A crystal with a volume per atom of 14.8 Å³, within a tolerance of 0.5 Å³, is sought among 11 crystals that contain germanium. Calculations are performed one crystal at a time, with r2SCAN in VASP. The mean atomic mass is known for all candidates, as shown in the table.

```
candidate             mean atomic mass (u)
Cu2AgGe (Heusler)                    76.90
GeSn (P2/c)                          95.67
ZrHfGe2O8 (Pm)                       45.25
Rh3Ge2Se2 (R-3m)                     87.42
GeSnSb4Te8 (P2/m)                   121.37
Pt4SiGe (P4/mmm)                    146.84
PdRu3Ge4 (Pm)                        87.52
GeTe (rock salt)                    100.11
In2Ge (antifluorite)                100.76
NbWSi2Ge2 (Amm2)                     79.70
Li4Cd2GeSnS8 (Pm)                    43.77
```

For crystals that contain germanium, earlier results indicate that the volume per atom is mostly larger where the mean atomic mass is higher. The candidates are chosen on this basis.

1. Starting with GeSn, a value of 23.2 Å³ was obtained.
2. As the last result is too high, ZrHfGe2O8, with a lower mean atomic mass (45.25 u), was calculated next and gave 11.4 Å³.
3. To bring the value up, the next pick had a higher mean atomic mass. It was Cu2AgGe, whose mean atomic mass was 76.90 u, and the result was 14.2 Å³.
4. Joining the last two results by a straight line, the target corresponds to a mean atomic mass of approximately 83.68 u. The calculation for Rh3Ge2Se2, the nearest remaining candidate at 87.42 u, gave 17.1 Å³.
5. A straight line through the last two results put the target at a mean atomic mass of about 79.08 u. Of the remaining candidates, NbWSi2Ge2 came nearest (79.70 u) and gave 14.8 Å³.

With this result inside the tolerance, the search among the crystals was concluded after five runs.